### Finding the pressure that gives Pd (fcc) the wanted density of states near the Fermi level

At which pressure does Pd (fcc) have a density of states near the Fermi level of 2.243 states/eV per atom? We accept a deviation of 0.004 states/eV per atom. The calculations use PBE in CP2K. The available settings are 0, 1.5, 3, 4.5 and 6 GPa. No other values can be used.

We start at 3 GPa. The result is 2.226 states/eV per atom.
The value is too low. We do not yet know the direction. A second run at 4.5 GPa gives 2.206 states/eV per atom.
We draw a straight line through the last two results. It meets the target at about 1.7 GPa. We run at 1.5 GPa, the closest setting we have, and get 2.246 states/eV per atom.
This is close enough to 2.243 states/eV per atom. We stop after three runs.